### Progress on finding the pressure that gives PbTe (rock salt) the wanted lattice parameter a

At what pressure does the lattice parameter a of PbTe (rock salt) come to 6.4832 Å, within 0.0050 Å? To answer this, we ran calculations with r2SCAN in GPAW at a sequence of settings. Our runs are restricted to 0, 0.5, 1 and 2 GPa, which means any answer must come from among these points.

A first run at 0 GPa yielded 6.5225 Å.

Since pressure usually shortens the lattice parameters, and the value found so far was too high, the search shifted to 1 GPa, where the result was 6.4741 Å.

The runs at 0 GPa and 1 GPa enclose the target, and a run at 0.5 GPa, between the two, gave 6.4977 Å.

With the neighbouring settings 0.5 GPa and 1 GPa bracketing the target of 6.4832 Å but neither result within the tolerance, the search concluded without success. Of the two, 1 GPa came nearest, at 6.4741 Å. Linear interpolation between them gives an estimate of about 0.81 GPa.